## The pressure at which ScAl2Ga2N5 (R3m) reaches a target mean nearest-neighbour distance

I looked for the pressure at which the mean nearest-neighbour distance of ScAl2Ga2N5 (R3m) reaches 1.9008 Å, within 0.0010 Å, by calculating it with SCAN in VASP 6.6.1. Only 0, 2.5, 5 and 10 GPa can be used as settings.

The first run, at 0 GPa, gives 1.9305 Å. I found the value to be too high. As pressure usually brings the atoms closer together, the next setting to try was 5 GPa, and it gave 1.9149 Å. A linear estimate from the last two points gives about 9.5 GPa, so I chose the nearest available setting, 10 GPa. This yields 1.9008 Å. This falls within the tolerance, which ends the search after three runs.

The following table gives the complete sequence of runs described above.

<table>
<tr><th>pressure (GPa)</th><th>mean nearest-neighbour distance (Å)</th></tr>
<tr><td>0</td><td>1.9305</td></tr>
<tr><td>5</td><td>1.9149</td></tr>
<tr><td>10</td><td>1.9008</td></tr>
</table>